Let's find which biaxial strain in its plane brings the maximum zone-centre phonon frequency without LO shift of VWS4 (single layer) to 431.31 cm⁻¹, within 1.00 cm⁻¹. The calculations use PBEsol in the unnamed code. The set of possible runs is limited to 0, +0.8, +1.6 and +2.4 %.

We start at +2.4 % and get 403.82 cm⁻¹. So the opening run was at the edge of the range, and it gave too low a value. There is no room to go further out, which means every remaining candidate is on one side. We take +1.6 % next and get 413.20 cm⁻¹. A linear estimate from the last two points puts the target near +0.06 %. So we go to 0 %, the closest available setting, and get 431.45 cm⁻¹. Since this is within the tolerance of the target value, there is no need for another run.